# K2BaS2 (P-3m1): locating a target volume per atom as a function of strain along [11-20] under uniaxial stress

A target volume per atom of 31.657 Å³ for K2BaS2 (P-3m1), within 0.010 Å³, is approached by varying the strain along [11-20] under uniaxial stress, with each run computed using PBEsol in GPAW. Runs could be performed at -0.5, 0, +0.5 and +1 % only.

The search is started at +1 %, where 31.772 Å³ is obtained. Because stretching a crystal usually gives it more volume and the current value was too high, +0.5 % was chosen for the next run, giving 31.723 Å³. The target is estimated at roughly -0.17 % by a straight line through the last two points. The calculation is performed at the nearest available setting, 0 %, giving 31.675 Å³. Proceeding further in the same direction, a calculation at -0.5 % is performed and gives 31.626 Å³. No setting meets the tolerance. The neighbouring settings -0.5 % and 0 % give results either side of the target of 31.657 Å³, but neither lies close enough. The nearer is 0 %, with 31.675 Å³, and a straight line between the two results reaches 31.657 Å³ at about -0.18 %.